Question: at which biaxial strain in the (001) plane does the volume per atom of C (diamond) reach 5.65 Å³, within 0.02 Å³? Calculations with PBE+D3 in SIESTA 5.4.2 answer it. Runs are available only at -2.4, -1.2, 0, +1.2 and +2.4 %.

Starting at 0 % gives 5.77 Å³. Current value: too high. It is known that stretching a crystal usually gives it more volume. That points to −2.4 %, which gives 5.53 Å³. The last two runs, joined by a straight line, point to about −1.2 %. The closest available setting is −1.2 %, which gives 5.65 Å³. This is within the tolerance. The search ends.